**A search over strain along [110] under uniaxial stress for the wanted transverse strain of Pa3Sb4 (I-43d)**

The goal is a transverse strain of -0.30 % for Pa3Sb4 (I-43d), within 0.03 %. We look for the strain along [110] under uniaxial stress that gives it. The runs use r2SCAN in the unnamed plane-wave code. There are runs at -1, -0.5, +0.5 and +1 %. Those are the only settings we can use.

At +0.5 %, the first run gives -0.15 %.

The value came out too high. What we know is that a crystal that is stretched in one direction usually shrinks across it. So +1 % is the sensible next step. It gives -0.29 %. That is close enough to the target. The search took two runs.